### Worked example: finding the thickness of a film with (110) faces at which GaAs (zinc blende) reaches a chosen ionisation energy

The task: find the thickness of a film with (110) faces at which GaAs (zinc blende) has an ionisation energy of 5.273 eV, give or take 0.005 eV. Each trial is an HSE06@PBE calculation run in GPAW. Before these calculations, the crystal structures had been relaxed with PBEsol. Keep in mind that results can be obtained for 6, 10.1, 14.1 and 18.1 Å only, so those are the settings we can check.

Our first try is at 6 Å, and it comes out at 5.338 eV. We began at one end of the range and got a value above the target. The search can only continue in one direction now. Trying 14.1 Å gives 5.250 eV.

Now the target is bracketed by 6 Å and 14.1 Å. We pick 10.1 Å, between the two, and get 5.270 eV. That is within the tolerance of the target, so no further runs are needed.